Which of these 11 crystals of two elements reaches a volume per atom of 15.8 Å³? A miss of up to 1.0 Å³ is allowed. We compute the volume per atom of one candidate after another, using PBE in VASP.

The mean atomic mass is already known for every candidate. It is listed below.

| candidate | structure | mean atomic mass (u) |
|---|---|---|
| TlCl | zinc blende | 119.91 |
| TiS | zinc blende | 39.96 |
| SiC2 | Imm2 | 17.37 |
| La4Sb3 | I-43d | 131.56 |
| Ga3Au | Fm-3m | 101.53 |
| GePb3 | P-4m2 | 173.56 |
| Ti3Al5 | P4/mmm | 34.81 |
| Fe4Ni | I4/mmm | 56.41 |
| IrH3 | R-3c | 48.81 |
| InCu | P4/mmm | 89.18 |
| CrB2 | P6/mmm | 24.54 |

Earlier work on crystals of two elements helps here. In those crystals, the volume per atom mostly rises as the mean atomic mass rises. So we pick candidates accordingly. First up is SiC2, with a result of 8.9 Å³. A higher mean atomic mass should bring the value up. So we try TiS, at 39.96 u. The result is 20.4 Å³. The last two results, joined by a straight line, point to a mean atomic mass of roughly 30.92 u. Next: Ti3Al5 (34.81 u), result 16.0 Å³. The search ends here. This crystal is the one.